### Finding the pressure that gives AlNi (CsCl type) a target Fermi velocity

Which pressure gives AlNi (CsCl type) a Fermi velocity of 7.586 ×10⁵ m/s, to within 0.010 ×10⁵ m/s? Runs with LDA in FLEUR settle the question. The crystal structures were relaxed with r2SCAN before these calculations. For this task, you pick your runs from 0, 2.5, 5 and 10 GPa and from nothing else.

A first calculation at 0 GPa gives 7.478 ×10⁵ m/s. The first value is too low, and the setting behind it already lies at the edge of the range. The remaining candidates all lie on one side, and 5 GPa comes next. It yields 7.580 ×10⁵ m/s. The value is within the tolerance, and the search ends after two runs.